Finding the pressure that gives Ge2As2Te5 (P-3m1) a chosen density

In this search, the setting that changes is the pressure, and the goal is a density of 6.7 g/cm³ for Ge2As2Te5 (P-3m1), within 0.1 g/cm³. All runs use LDA in CP2K. Only the following settings can be computed: 0, 1.5, 3 and 6 GPa.

At 0 GPa, the starting point, the result is 6.5 g/cm³. With the current result too low, physics offers a clear hint: pressure raises the density. Following that hint, the search moves to 1.5 GPa, which gives 6.7 g/cm³. This is close enough to the target of 6.7 g/cm³, so the search stops after two runs.